At which strain along [0001] under uniaxial stress does the density of NiPtO4 (P-3m1) reach 8.485 g/cm³, within 0.010 g/cm³? We answer this with r2SCAN+rVV10 calculations in the unnamed plane-wave code. The available settings are -3, -2, -1 and 0 %, and no others can be used for a run.

We begin with -2 %, which gives 8.421 g/cm³. The value so far is too low. Since stretching a crystal usually lowers its density, the next run uses -3 %, which gives 8.491 g/cm³.

That is within the tolerance, and the search ends here. An interpolation between the runs puts exactly 8.485 g/cm³ at roughly -2.91 %.